ZnCu2GeTe4 (Ama2): the strain along [010] under uniaxial stress is sought at which the mean nearest-neighbour distance equals 2.585 Å within 0.001 Å. Runs use r2SCAN in VASP 6.6.1. The available settings are limited to -0.75, 0, +0.75 and +1.5 %.

At 0 % the result is 2.577 Å. Current result: too low. Because stretching a crystal usually moves its atoms apart, the search moves to +1.5 %. Result: 2.585 Å. This is within tolerance. The search ends.